### Maximum zone-centre phonon frequency without LO shift of In2Cu (CdI2 type) as a function of pressure

Goal: find the pressure at which the maximum zone-centre phonon frequency without LO shift of In2Cu (CdI2 type) reaches 190.21 cm⁻¹, within 0.90 cm⁻¹. Calculations with PBEsol in the unnamed plane-wave code. The available settings are 0, 1, 2 and 4 GPa, and no others can be run.

Run 1: 0 GPa, result 180.24 cm⁻¹. Too low on the first run, which already used an extreme setting. The search can only continue on the opposite side. 1 GPa gives 185.18 cm⁻¹.

A straight line through the last two runs reaches the target near 2.0 GPa. Nearest available setting 2 GPa gives 189.59 cm⁻¹. That meets the target of 190.21 cm⁻¹ within tolerance. Search closed after three runs.